To find the crystal among 13 crystals with the wurtzite structure whose Young's modulus is 70.42 GPa, within 7.00 GPa, the candidates were calculated one by one with MACE at the MACE-MPA-0 level. The following table summarises the mean nearest-neighbour distance of each candidate as known from earlier calculations.

```
candidate,mean nearest-neighbour distance (Å)
SnC,2.1912
GeSn,2.6477
ZnSe,2.4903
CdS,2.5736
GaAs,2.4862
MgTe,2.8174
AcN,2.5306
GaP,2.3864
GaSb,2.6824
HgSe,2.7203
WN,2.0952
ZnS,2.3607
GaN,1.9621
```

Among crystals with the wurtzite structure, previous results suggest that when the mean nearest-neighbour distance is larger, the Young's modulus is mostly lower, so this relation was used to select candidates.

I started with GeSn, and its Young's modulus comes out as 60.17 GPa.

Since the result is too low, I chose a crystal with a smaller mean nearest-neighbour distance next, namely CdS (2.5736 Å), and it gives 40.31 GPa.

This does not fit the rule of thumb, since the result for CdS is further from the target, which means that more than the mean nearest-neighbour distance is involved, and the search continues. Since the result is too low, I chose a crystal with a smaller mean nearest-neighbour distance next, namely GaAs (2.4862 Å), and it gives 82.08 GPa.

Drawing a straight line through the last two results, the target would be reached at a mean nearest-neighbour distance of about 2.5106 Å, so the nearest remaining candidate, AcN (2.5306 Å), was calculated next and gives 35.92 GPa.

As this is too low, a crystal with a smaller mean nearest-neighbour distance was needed, so ZnSe (mean nearest-neighbour distance of 2.4903 Å) came next and gave 67.78 GPa.

That is within the tolerance, which identifies this crystal as the one being searched for.